Search over biaxial strain in the (001) plane for a wanted minimum direct gap of Al2SbAs (P-4m2)

What biaxial strain in the (001) plane brings the minimum direct gap of Al2SbAs (P-4m2) to 0.700 eV, within 0.010 eV? This was settled by calculations with revPBE, using SIESTA 5.4.2. Only 0, +1, +2 and +3 % are available as settings for these runs.

First, a run at 0 % was made, giving 0.790 eV. Since the first run already used an extreme setting and its value came out too high, the search could only continue in one direction. The next run was made at +2 %, which gave 0.700 eV. With this result the target of 0.700 eV is reached within the tolerance, and the search was ended after two runs.